Target: a band gap of 1.757 eV for WMoS4 (single layer), within 0.010 eV. The biaxial strain in its plane is varied. Runs use PBE in VASP. Runs are available only at -0.5, 0, +0.5 and +1 %.

At +0.5 %, the first run gives 1.626 eV.
The result is too low. One point does not give a direction. So the next run is at -0.5 %, giving 1.764 eV.
This is within the tolerance. The search ends.